This study seeks the biaxial strain in the (0001) plane that brings the volume per atom of GaIn2BiP2 (P3m1) to 28.23 Å³, within 0.03 Å³, by means of SevenNet-l3i5 calculations with SevenNet. Calculations could be carried out only at -1.5, -1, -0.5 and 0 %.

The search starts at 0 % and returns 28.43 Å³. The value obtained so far is too high. Since stretching a crystal usually gives it more volume, the next run used -1 %, which gave 28.04 Å³. From a linear estimate through the last two points, the target is expected near -0.51 %. We therefore run at -0.5 %, the closest available setting, and obtain 28.23 Å³. The value thus meets the target of 28.23 Å³ within the stated tolerance, and the search ends here after three runs.